We look for a crystal among 10 crystals of space group Fddd whose band gap is 0.38 eV, within 0.05 eV. The band gap is calculated with PBEsol, using GPAW, for one candidate after the other. The table below collects the volume per atom of the candidates, taken from earlier calculations.

```
candidate,volume per atom (Å³)
ZrGe2,17.58
Na2Pd3Se4,21.94
Cs2NaTaS4,34.58
Rb2Pd3Se4,26.28
K2VAgSe4,27.51
TaSi2,14.43
VSi2,12.55
K2VAgS4,25.02
Cd2Co,16.98
K2VAgTe4,32.55
```

Earlier results for crystals of space group Fddd show that those with a larger volume per atom mostly have a larger band gap. We use this to guide the choice of the next candidate.

First, we calculate ZrGe2. The result is 0.00 eV.

The value lies below the target. We therefore choose a crystal with a larger volume per atom, namely K2VAgS4 (25.02 Å³), which gives 1.24 eV.

Drawing a straight line through the previous two points, the target should be near a volume per atom of 19.86 Å³. The nearest remaining candidate is Na2Pd3Se4, at 21.94 Å³, which gives 0.39 eV.

That is close enough to 0.38 eV, and the search among the crystals is complete.